## Tuning the volume per atom of MgCd2S3 (P6_3mc) by biaxial strain in the (10-10) plane

For MgCd2S3 (P6_3mc), the question is which biaxial strain in the (10-10) plane gives a volume per atom of 24.944 Å³, with a tolerance of 0.050 Å³. The runs use PBE in VASP 6.6.1. Calculations are available only at -2, -1, 0, +1 and +2 %.

The calculation at +1 %, the first in the series, gives 25.310 Å³. So far the value is too high. It is known that stretching a crystal usually gives it more volume, and this points to -1 % as the next setting. The calculation there gives 24.831 Å³. Since the target falls between the values at -1 % and +1 %, a run is made at 0 %, which lies in between. It gives 25.074 Å³. Neither -1 % nor 0 % gives a result within the tolerance, even though they are neighbours and the target of 24.944 Å³ lies between their results. The closer one is -1 %, at 24.831 Å³. A straight-line estimate puts the target at about -0.5 %.